The task is to find the pressure that brings the volume per atom of GaIn4Sb4As (R-3m) to 24.943 Å³ within 0.040 Å³. I use LDA in CP2K for each run. For the calculations, I am limited to 0, 0.5, 1 and 2 GPa.

Starting at 0 GPa, I get 25.134 Å³.

1 GPa is the next setting I try, because the value is too high and pressure lowers the volume per atom. It yields 24.758 Å³.

A linear estimate from the last two runs puts the target at about 0.51 GPa. I use the nearest setting, 0.5 GPa, and obtain 24.942 Å³.

The result lies within the tolerance, and I end the search.